I am searching 11 crystals that contain oxygen for a mean nearest-neighbour distance of 2.3226 Å, within 0.0080 Å, calculating one candidate at a time with CHGNet 0.3.0+D3(BJ) in the chgnet package. Candidates with their mean atomic mass, known in advance:

```
candidate  structure  mean atomic mass (u)
Gd2O3          P-3m1                 72.50
Ba2TiSnO6       Pmm2                 53.72
SiO2            C2/c                 20.03
ZrSnPb2O6        R3m                 72.03
LuTiClO3        C2/m                 51.05
Zr3HfO8         Amm2                 48.35
ZrHfO4          Pmmn                 55.62
Ba2TiPbO6      Fm-3m                 62.57
LaAl2BiO6        R32                 49.78
SrZrO3        I4/mcm                 45.37
Zr11VO24        Pmm2                 39.96
```

I go by a trend among crystals that contain oxygen: a higher mean atomic mass usually comes with a larger mean nearest-neighbour distance. The first candidate is Ba2TiPbO6, and its mean nearest-neighbour distance comes out as 2.1873 Å. To bring the value up I chose Gd2O3, whose mean atomic mass of 72.50 u is higher. Its result is 2.3182 Å. That matches 2.3226 Å within tolerance, so I have my crystal.